## Searching films with (110) faces for a crystal with the wanted electron affinity

The question is which of 11 films with (110) faces has an electron affinity of 3.647 eV, within 0.100 eV. I calculate the electron affinity with SCAN in VASP, one candidate at a time. The structures come from an earlier relaxation with PBE, not with the method used here. The band gap of each candidate is known from earlier calculations and appears in the table below.

```
candidate     crystal structure                     film  band gap (eV)
TiPtSi(110)        half-Heusler                   10.4 Å            0.2
KAg3Se2(110)               C2/m                    8.5 Å            2.2
InAs(110)           zinc blende                    4.4 Å            1.7
Mg2Si(110)                    –  11 Å, Mg at the surface            0.5
AlCuS2(110)               I-42d                    9.4 Å            1.7
GaAs(110)           zinc blende                   12.2 Å            1.0
MgGeP2(110)               I-42d                    4.1 Å            1.5
PbSe(110)             rock salt                   11.0 Å            0.3
LaOF(110)          half-Heusler                   10.2 Å            4.2
InSb(110)                     –   9 Å, Sb at the surface            0.7
RbNaICl(110)               P4mm                    6.5 Å            4.7
```

Earlier results for films with (110) faces show that those with a larger band gap mostly have a smaller electron affinity, and I use that to guide the choice.

The first candidate is KAg3Se2(110), with an electron affinity of 3.033 eV. Too low, so I move to a smaller band gap. MgGeP2(110) has 1.5 eV and comes out at 4.348 eV. Too high, so I move to a larger band gap. InAs(110) has 1.7 eV and comes out at 3.609 eV. This lies within the tolerance, so the search ends with this crystal after three runs.